### Finding a crystal with a chosen density among crystals that contain titanium

The task is to find, among 8 crystals that contain titanium, a crystal whose density is 6.399 g/cm³ within 0.100 g/cm³. The calculations use LDA in SIESTA. They are done one candidate at a time.

We already know the mean atomic mass of every candidate. It is listed below:

```
candidate    structure  mean atomic mass (u)
TiH2            I4/mmm                  16.6
Ti3SiC2       P6_3/mmc                  32.6
Ti2Al9NiPt3         R3                  65.5
TiTaSn2O6         Pmm2                  56.2
HfTiSe4           Cmmm                  90.4
Ti4VCN4            R3m                  31.0
HfTiSO            P3m1                  68.6
ZrTi2N3           C2/c                  38.2
```

For crystals that contain titanium, mean atomic mass and density tend to rise together. A higher mean atomic mass mostly means a higher density. This trend steers the search. Starting with TiTaSn2O6, we obtain 7.537 g/cm³. Too high. The next choice is ZrTi2N3, whose mean atomic mass is lower, at 38.2 u. Its result is 6.299 g/cm³. This is the crystal we wanted. No further candidates are needed.